I looked for the biaxial strain in the (0001) plane that brings the strain normal to the plane of MgGeN2 (R3m) to −0.49 %, within 0.09 %, using PBEsol in VASP 6.6.1 and trying one setting after another. Bear in mind that the calculations can be set up at -2.4, -1.2, +1.2 and +2.4 % and at no other settings.

My starting point was −1.2 %, and the result there was 0.48 %. Since the value was too high and a crystal that is stretched in a plane usually gets thinner across it, the sensible next step was +1.2 %. It gave −0.47 %. Since this lies within the tolerance, the search was complete after two runs.